The goal is a volume per atom of 13.402 Å³ for HfSiC2 (R3m), within 0.007 Å³. The setting varied is the strain along [1-100] under uniaxial stress. Calculations use PET-OMat-S in UPET. Runs are possible only at the following settings: 0, +0.5, +1 and +1.5 %.

The search starts at +1.5 %. The result is 13.452 Å³.

The current value is too high. It is known that stretching a crystal usually gives it more volume. The search therefore moves to +1 %, which gives 13.416 Å³.

The last step went in the right direction but not far enough. The next run goes further, to +0.5 %. It gives 13.379 Å³.

The target of 13.402 Å³ lies between the results for +0.5 % and +1 %. These two settings are neighbours in the available range. Neither result is within the tolerance. The closest is +1 %, with 13.416 Å³. A straight line between the two results reaches the target at about +0.81 %.